Matching a target work function across films that contain silicon

The goal is a work function of 4.52 eV, within 0.04 eV, among 11 films that contain silicon. We calculate candidates one by one with r2SCAN in the unnamed plane-wave code.

For each candidate, we already know the mean nearest-neighbour distance from previous calculations. The table collects these values.

```
candidate         crystal structure                    film  mean nearest-neighbour distance (Å)
NiSi2(110)                 fluorite                   3.8 Å                                2.285
SiC(11-20)                      R3m                   4.6 Å                                1.712
YIr2Si2(100)                 I4/mmm                  10.0 Å                                2.492
CoIrSiGe(100)                  P2_1                   9.2 Å                                2.306
Hf13Ti2Si10(101)                  –  8 Å, Ti at the surface                                2.588
CoNiSi3Ge(11-20)                  –  8 Å, Co at the surface                                2.321
Si3C(11-20)                       –  8 Å, Si at the surface                                1.993
TiRu2Si(110)                Heusler                  14.7 Å                                2.545
W2Si3Ge(010)                   Amm2                   6.9 Å                                2.520
W2MoSi6(001)                   C2/m                  13.4 Å                                2.538
Pt2SiGe(100)                   Pmma                   7.5 Å                                2.447
```

Earlier results for films that contain silicon show that those with a larger mean nearest-neighbour distance mostly have a smaller work function. We use this to guide the choice.

Our first calculation, for W2MoSi6(001), yields 3.98 eV.

Too low, so we pick NiSi2(110), with a smaller mean nearest-neighbour distance of 2.285 Å, and get 4.52 eV.

This is the crystal we look for, and no further candidates are needed.